We want to know the pressure for which the lattice parameter a of PdPb2 (I4/mcm) comes to 6.8310 Å within 0.0020 Å. Calculations with PBEsol, carried out in Quantum ESPRESSO, will tell us. Keep in mind that runs are available only at 0, 0.5, 1 and 1.5 GPa, so the answer has to be one of these values.

A first run at 0 GPa gives a value of 6.8698 Å. Our current result is too high, and we know that pressure usually shortens the lattice parameters. This tells us which side of the range to search, and the next run, with 0.5 GPa, gives 6.8560 Å. If we draw a straight line through the two most recent results, it meets the target near 1.41 GPa. We therefore run at 1.5 GPa, the closest setting we can use, and get 6.8301 Å. This result is within the tolerance, which completes the search.

The following table gathers the runs just described, keeping the order in which they were done.

```
pressure (GPa)	a (Å)
0	6.8698
0.5	6.8560
1.5	6.8301
```